Out of 10 crystals of four elements, we want the one with an effective electron mass of 0.71 mₑ, give or take 0.03 mₑ. Each candidate gets its own GLLB-SC run in GPAW. Structures first, then these numbers. The structures were relaxed with PBE. The table below shows the minimum direct gap for each candidate. We have these from earlier calculations.

```
candidate   structure  minimum direct gap (eV)
ZnCdPb6Se8       P2/m                      1.1
Ge2SnTe2Se       P3m1                      1.0
MgCd2Se2S        Imm2                      2.5
MgZnCdO3         P3m1                      2.5
Cd3PbSe2S2         Pm                      2.2
Si3Ge3SnC          Cm                      0.5
BaZr2PbO6      P4/mmm                      6.0
ScGa2BAs4          Pm                      0.6
Ba2ZrTiO6        Amm2                      5.4
Zr2HfGeO8        Imm2                      4.6
```

For crystals of four elements, a larger minimum direct gap mostly goes with a larger effective electron mass. That is what earlier results show. So it guides our choice. First candidate: Si3Ge3SnC. Result: 0.25 mₑ. The value is too low, so we move to a larger minimum direct gap. We take MgCd2Se2S (2.5 eV) and get 0.18 mₑ. With MgCd2Se2S we drifted away from the target. So there's more to it than the minimum direct gap. Let's continue. To bring the value up, we take BaZr2PbO6, a crystal with a larger minimum direct gap of 6.0 eV. The result is 0.81 mₑ. The straight line through the last two results hits the target near 5.4 eV in minimum direct gap. Of the crystals left, Ba2ZrTiO6 is nearest, with 5.4 eV. It comes out at 0.99 mₑ. The rule of thumb didn't hold for Ba2ZrTiO6. Its result is further from the target. The minimum direct gap alone doesn't decide it. We carry on. Since the value lies above the target, we choose a smaller minimum direct gap and calculate Zr2HfGeO8 (4.6 eV), which gives 0.70 mₑ. That is close enough to 0.71 mₑ. We are done after five runs.